### The pressure needed for a given lattice parameter a of Al (fcc)

Calculations with rSCAN in GPAW are used to find at which pressure the lattice parameter a of Al (fcc) equals 3.9586 Å, within 0.0060 Å. Calculations are available only at 0, 3, 6 and 9 GPa.

The calculation at 0 GPa, the first in the series, gives 4.0002 Å. So far the value is too high. It is known that pressure usually shortens the lattice parameters, and this points to 3 GPa as the next setting. The calculation there gives 3.9586 Å. The result is within the tolerance, and with that the search is complete after two runs.